Calculations with MACE at the MACE-MPA-0 level are used to find the biaxial strain in the (11-20) plane at which LuNi5 (P6/mmm) has a density of 9.643 g/cm³ ± 0.030 g/cm³. The permitted settings are -2.4, -1.2, 0, +1.2 and +2.4 %. No other values can be requested.

The first run, at -2.4 %, gives 10.029 g/cm³. Value so far: too high. Physically, stretching a crystal usually lowers its density. The search therefore moves to 0 %, with the result 9.764 g/cm³. The last two runs, joined by a straight line, give an estimate of +1.1 %. At +1.2 %, the nearest setting available, the result is 9.628 g/cm³. With 9.628 g/cm³ at +1.2 %, the target of 9.643 g/cm³ is met after three runs.